### Tuning the effective electron mass of BaSrTi2O6 (Cm) through the shear strain between [100] and [010]

The effective electron mass of BaSrTi2O6 (Cm) should come to 0.682 mₑ, within 0.001 mₑ. The question is which shear strain between [100] and [010] achieves this, and r2SCAN calculations in VASP 6.6.1 settle it. Runs were possible at a fixed set of values, namely 0, +1.5, +3 and +4.5 %.

We start at 0 %. The result is 0.815 mₑ. The first run sat at one end of the range of settings, and its result came out too high. That leaves settings on one side only. The next run, at +3 %, gives 0.685 mₑ. The last step went the right way, but not far enough. The next run goes further, to +4.5 %, and gives 0.682 mₑ. It lies within the tolerance of the target. No further run is needed.